We search 10 crystals of three elements for a maximum zone-centre phonon frequency without LO shift of 669.66 cm⁻¹ within 20.00 cm⁻¹. The maximum zone-centre phonon frequency without LO shift of each candidate is calculated separately with r2SCAN in the unnamed code.

The table below gives the mean nearest-neighbour distance of each candidate. All values come from earlier calculations.

```
candidate          mean nearest-neighbour distance (Å)
GaInSb2 (P3m1)                                  2.7091
GaIn2Bi3 (I-4m2)                                2.8488
Al5GaP6 (P3m1)                                  2.3695
Al4CoNi3 (P4/mmm)                               2.4730
SrZn2O3 (Immm)                                  2.1033
HfGeO4 (I4_1md)                                 1.9085
HfMoN (P3m1)                                    2.1634
HgPbTe2 (R3m)                                   2.9212
Al4GaCo5 (P4/mmm)                               2.4474
KTaO3 (R-3)                                     2.0749
```

We rely on a trend found in earlier results for crystals of three elements. A larger mean nearest-neighbour distance there mostly comes with a lower maximum zone-centre phonon frequency without LO shift. This trend informs which candidate to try.

The search starts with Al5GaP6, which gives 486.83 cm⁻¹. The result is below the target. A smaller mean nearest-neighbour distance is chosen next: SrZn2O3, with 2.1033 Å, which gives 585.60 cm⁻¹. Since the value is too low, HfGeO4 is taken next for its smaller mean nearest-neighbour distance of 1.9085 Å. The result is 846.42 cm⁻¹. A linear estimate gives a mean nearest-neighbour distance of about 2.0405 Å. Among the remaining candidates, KTaO3 comes closest at 2.0749 Å. It gives 791.13 cm⁻¹. The search ended without a match after four runs. Based on the results so far and the search rule, the sought crystal should have a mean nearest-neighbour distance between 2.0749 Å and 2.1033 Å. None of the untried candidates falls in this range. The closest result was that of SrZn2O3, with 585.60 cm⁻¹.